### Which of the crystals that contain zinc meets the band gap target

Target: a band gap of 2.6 eV, within 0.1 eV, among 13 crystals that contain zinc. Calculations run one candidate at a time, with PBEsol in VASP. The crystal structures had been relaxed with PBE before these calculations.

Each candidate is listed with its mean atomic mass, which is already known.

```
candidate    structure  mean atomic mass (u)
ZnSnPb4Te6       P-3m1                148.21
Zn2Cd2Te3Se        R3m                102.17
Mg2ZnO3           Immm                 27.00
ZnCr2Se4        spinel                 69.32
MgZnSi2O6           R3                 24.18
ZnCuSeS           P3m1                 59.99
ZnGa2S4           Ama2                 47.58
MgZn4CdO6         P3m1                 41.19
ZnCdSiO4          Pmma                 38.55
ZnCdTeSe           R3m                 96.09
Ba3ZnP2O        P4/mmm                 79.33
ZnPt3O6           Cmmm                 74.66
ZnBeO2           I-42d                 26.60
```

Among crystals that contain zinc, a higher mean atomic mass has mostly gone with a smaller band gap in earlier results, so that guides which candidate to try.

A first calculation for ZnPt3O6 gives 0.3 eV. Since the value is too low, MgZnSi2O6 is tried next for its lower mean atomic mass of 24.18 u. It gives 4.2 eV. A straight line through the last two results puts the target at a mean atomic mass of about 44.89 u. Of those left, ZnGa2S4 comes nearest (47.58 u) and gives 1.3 eV. The last two results give a linear estimate of about 37.09 u for the mean atomic mass. Among the remaining crystals ZnCdSiO4 is closest, at 38.55 u. It gives 1.0 eV. ZnCdSiO4 breaks the rule of thumb: its result lies further from the target. The mean atomic mass does not settle everything, and the search continues. Since the value is too low, ZnBeO2 is tried next for its lower mean atomic mass of 26.60 u. It gives 2.6 eV. Found after five runs: this crystal is within the tolerance of the target value.